For HgCdTe2 (P3m1), which thickness of a film with (11-20) faces gives a minimum direct gap of 0.783 eV within 0.050 eV? Calculations with LDA in Quantum ESPRESSO answer this. Before these calculations, the structures were relaxed with r2SCAN. The calculations cover 4.6, 6.9, 9.2 and 11.5 Å. No other settings are available.

Run 1 at 6.9 Å gives 1.281 eV. That is too high. One run does not show which way to go, so a second run is made at 4.6 Å. It gives 1.792 eV. The last step went the wrong way. Next is 9.2 Å, on the other side. It gives 1.022 eV. The step was too small. Going further, to 11.5 Å, gives 0.792 eV. This is within the tolerance. The search ends after four runs.